At which biaxial strain in the (0001) plane does the shear modulus of Li2ZrN2 (P-3m1) come to 117 GPa, within 1 GPa? The following runs with PBEsol in Quantum ESPRESSO 7.5 settle this. Only the settings -1.6, -0.8, 0, +0.8 and +1.6 % can be used for runs.

The search begins with a run at -1.6 %, which gives 124 GPa. The first run used the setting at one end of the available range, and its result was too high. That leaves only the settings on one side, so the workflow moves on to 0 %, which gives 120 GPa.

That step helped but did not reach the target. A run further on, at +1.6 %, gives 114 GPa. Fitting a straight line to the last two runs places the target at about +0.80 %. We take +0.8 %, the nearest available setting, which yields 117 GPa. The result is within the tolerance, which ends the search.

All runs described so far are summarized below, listed in the order they were performed.

| strain (%) | shear modulus (GPa) |
|---|---|
| -1.6 | 124 |
| 0 | 120 |
| 1.6 | 114 |
| 0.8 | 117 |